The search concerned 11 crystals of three elements. A minimum direct gap of 2.573 eV, with a tolerance of 0.100 eV, was to be found, and the candidates were calculated one at a time at the revTPSS level with VASP 6.6.1. Prior to these calculations, the structures were relaxed with r2SCAN.

The table below gives the previously known mean atomic mass of each candidate.

| candidate | mean atomic mass (u) |
|---|---|
| ZnPt3O6 (Cmmm) | 74.66 |
| Pb6SeS5 (C2/m) | 123.54 |
| Al4GaSb5 (Imm2) | 78.65 |
| HfWO5 (Pmn2_1) | 63.19 |
| AlIn3O6 (R3) | 46.74 |
| Pb5SeS4 (C2/m) | 124.32 |
| ZrTiO4 (Pmc2_1) | 33.85 |
| Si3Ge2Sn (P3m1) | 58.04 |
| Cd5Te4Se (R3m) | 115.14 |
| InTlTe2 (I4/mcm) | 143.60 |
| Li2SiO3 (Cmc2_1) | 14.99 |

In earlier results for crystals of three elements, candidates with a higher mean atomic mass mostly showed a smaller minimum direct gap. The search is directed accordingly.

The search was started with Pb6SeS5. Its minimum direct gap was found to be 0.407 eV. A result below the target was obtained, so ZnPt3O6 was selected, having a lower mean atomic mass of 74.66 u. The calculation gave 0.419 eV. The value falls short of the target. Accordingly, Li2SiO3, whose mean atomic mass is lower at 14.99 u, was calculated next and yielded 5.779 eV. A linear estimate from the last two results indicated a mean atomic mass of about 50.68 u. The nearest remaining candidate, AlIn3O6 (46.74 u), yielded 1.906 eV. Drawing a straight line through the previous two results pointed to a mean atomic mass of about 41.27 u. Among those left, ZrTiO4 (33.85 u) was closest. Its result was 3.217 eV. The search was stopped after five runs. As follows from the results collected and the rule applied, the wanted crystal should have a mean atomic mass between 33.85 u and 46.74 u. No candidate in this interval remains to be tried. Of the values obtained, 3.217 eV for ZrTiO4 came closest to 2.573 eV.